# Target longitudinal speed of sound of CaS (rock salt): determination of the required share of Ca replaced by Sr

At which share of Ca replaced by Sr does the longitudinal speed of sound of CaS (rock salt) come to 5.69 km/s, within 0.08 km/s? This is answered by PET-OMAD-S calculations carried out in UPET 0.3.1. The settings available for runs are limited to 0, 25, 50, 75 and 100 %.

Starting at 0 %, the result is 6.56 km/s.

The opening run at the outermost setting gave too high a value. The search was accordingly continued on the only side left, with 50 %, for which 5.66 km/s was obtained.

With this, 5.69 km/s is matched within the tolerance after two runs, and the search is closed.